This problem asks for the biaxial strain in the (001) plane that brings the volume per atom of Ga3In2As5 (Imm2) to 24.509 Å³, within 0.030 Å³. Each run is an r2SCAN calculation in VASP 6.6.1. Only the settings -2.4, -1.6, -0.8 and 0 % are available for the runs.

The first run, at 0 %, gives 24.928 Å³. With the value too high, the choice of the next setting follows from physics: stretching a crystal usually gives it more volume. The run at −1.6 % gives 24.500 Å³. This lies within the tolerance of the target value, and no further runs are needed. An interpolation between the runs places the exact value of 24.509 Å³ at about −1.566 %.